This part of the work searches over biaxial strain in the (100) plane for ZnCdW2O8 (P2) until its mean nearest-neighbour distance matches 1.8969 Å to within 0.0008 Å, using PBEsol calculations in VASP. We can carry out the calculations at -1.5, 0, +1.5 and +3 %, and at no other settings.

First up is the run at 0 %, which gives 1.8952 Å.

So far the result is too low. Since stretching a crystal usually moves its atoms apart, we moved to +1.5 % next, and that gave 1.8994 Å.

Settings 0 % and +1.5 % are neighbours, and the target of 1.8969 Å lies between their results, but neither result is within the tolerance. The closest is 0 %, with 1.8952 Å. A straight line between the two results reaches 1.8969 Å at about +0.6 %.